# The band gap of crystals of space group P-3m1: a screening study

This search looks among 11 crystals of space group P-3m1 for a band gap of 3.508 eV within 0.100 eV. Candidates are taken one by one, and each is calculated with r2SCAN in VASP 6.6.1. The crystal structures used here had been relaxed beforehand with PBE+D3(BJ).

We already have the mean atomic mass for each crystal, as follows.

\begin{tabular}{lr}
\hline
candidate & mean atomic mass (u) \\
\hline
TaSnSe4 & 102.6 \\
ZrHfS4 & 66.3 \\
In2S3 & 65.2 \\
ZrMo2O8 & 37.4 \\
Sb2S3 & 67.9 \\
W2Te3Se & 138.2 \\
CdBr2 & 90.7 \\
ZrHf2NbS8 & 66.5 \\
ZrHf2NbTe8 & 130.2 \\
TaWS4 & 82.2 \\
HfSn3Te8 & 129.6 \\
\hline
\end{tabular}

For crystals of space group P-3m1, earlier results suggest that the band gap is mostly smaller where the mean atomic mass is higher. We use this as a guide.

First, HfSn3Te8 is calculated, with a result of 0.000 eV.

Because the last result is too low, the next choice is ZrMo2O8, a crystal with a lower mean atomic mass (37.4 u). It gives 3.540 eV.

This crystal meets the target within the tolerance, and no further candidates need to be checked.